Which of 11 crystals of space group I4/mmm has a Young's modulus of 49.63 GPa within 9.00 GPa? Young's modulus is calculated one candidate at a time with PBE in VASP. From previous calculations, the candidates have the following mean nearest-neighbour distances:

```
candidate   mean nearest-neighbour distance (Å)
TiW2                                     2.7266
Ba2TiO4                                  2.2340
HfTi2C3                                  2.1550
TiAl3                                    2.7188
ZrAl3                                    2.8387
CsRb3I2Br2                               3.6340
HfAl3                                    2.8264
Sc2SeO2                                  2.2988
Ni                                       2.4815
Cs2CdCl4                                 2.8986
Nb2WMo2                                  2.7694
```

In earlier results for crystals of space group I4/mmm, mean nearest-neighbour distances and Young's moduli mostly move in opposite directions: a larger mean nearest-neighbour distance usually means a lower Young's modulus. This guides the choice.

Cs2CdCl4 first. Its Young's modulus comes out as 19.01 GPa.

Since the result falls short, the next pick has a smaller mean nearest-neighbour distance: Nb2WMo2 at 2.7694 Å, yielding 249.59 GPa.

By a straight line through the last two results, the target lies near a mean nearest-neighbour distance of 2.8814 Å. ZrAl3, at 2.8387 Å, comes nearest and gives 198.48 GPa.

No match found. The wanted crystal should have a mean nearest-neighbour distance from 2.8387 Å to 2.8986 Å, and none of the remaining candidates lies there. The nearest result was that of Cs2CdCl4, 19.01 GPa.